**Strain along [100] under uniaxial stress as a control on the volume per atom of AlGaIn2O6 (Cm)**

We ask at which strain along [100] under uniaxial stress the volume per atom of AlGaIn2O6 (Cm) reaches 12.004 Å³, within 0.008 Å³, and answer with PBE calculations in VASP. Runs are available at -2.4, -1.2, 0, +1.2 and +2.4 % and at no other setting.

The search begins at 0 %, which gives 12.077 Å³. With the value too high, the study turns to the side that the physics favours, because stretching a crystal usually gives it more volume. It runs −2.4 % and obtains 11.989 Å³. The target lies between the results at −2.4 % and 0 %, so we run at −1.2 %, between them. It gives 12.031 Å³. No available setting meets the tolerance. The neighbouring settings −2.4 % and −1.2 % bracket the target of 12.004 Å³, yet both miss it. Of the two, −2.4 % comes closest at 11.989 Å³. Linear interpolation places the target at about −2.0 %.